# Tuning the share of W replaced by Mo to reach a chosen density for TiWCN (P3m1)

The exercise asked at which share of W replaced by Mo the density of TiWCN (P3m1) reached 8.9 g/cm³, within 0.2 g/cm³. Calculations with MACE-MPA-0 in MACE were used to answer it. Runs could be carried out only at 0, 25, 50, 75 and 100 %, so the search was restricted to these settings.

The search started with a run at 25 %, which gave 9.7 g/cm³. Too high, but one run alone did not reveal which way to move. A run at 75 % followed and gave 7.8 g/cm³.

The linear estimate from the last two runs was about 46 %. The closest setting available was 50 %, and it gave 8.8 g/cm³. The result was close enough to 8.9 g/cm³, within the tolerance, and the search stopped here.